**Finding the biaxial strain in the (001) plane that sets the volume per atom of VCrNi8 (P4/m)**

We look for the biaxial strain in the (001) plane at which VCrNi8 (P4/m) has a volume per atom of 10.43 Å³. A deviation of up to 0.02 Å³ is accepted. Each run is an r2SCAN calculation with the unnamed code. Runs are only possible at -2.4, -1.2, 0, +1.2 and +2.4 %.

We start at 0 %. The result is 10.63 Å³.

So far the result is too high. From physics, stretching a crystal usually gives it more volume. The next setting is chosen on the side this points to. -1.2 % gives 10.53 Å³.

A linear estimate from the last two points puts the target near -2.4 %. We run -2.4 %, the closest setting. It gives 10.43 Å³.

This matches 10.43 Å³ within the tolerance. No further runs are needed.